Question: which of 10 crystals of space group I4/mmm that contain oxygen has a maximum zone-centre phonon frequency without LO shift of 353 cm⁻¹, within 20 cm⁻¹? The maximum zone-centre phonon frequency without LO shift is calculated with MACE-MPA-0 in MACE 0.3.16, one candidate at a time.

The table below gives the mean nearest-neighbour distance of every candidate. These values come from earlier calculations.

| candidate | mean nearest-neighbour distance (Å) |
|---|---|
| CaO2 | 1.83 |
| SrO2 | 1.87 |
| Ca5S4O | 2.65 |
| Sr3SeO2 | 2.58 |
| Ca3Ru2O7 | 2.08 |
| ZnAl2O4 | 1.80 |
| Li2La2Si3O10 | 1.86 |
| Ba2HfO4 | 2.27 |
| BaO2 | 1.89 |
| Si2Bi2O | 2.15 |

For crystals of space group I4/mmm that contain oxygen, earlier results indicate that the maximum zone-centre phonon frequency without LO shift is mostly lower where the mean nearest-neighbour distance is larger. The search uses this to decide which candidate to try. BaO2 is calculated first. It gives 921 cm⁻¹. The result is above the target. Sr3SeO2 has a larger mean nearest-neighbour distance (2.58 Å) and is tried next. It gives 341 cm⁻¹. That matches 353 cm⁻¹. Search done after two runs.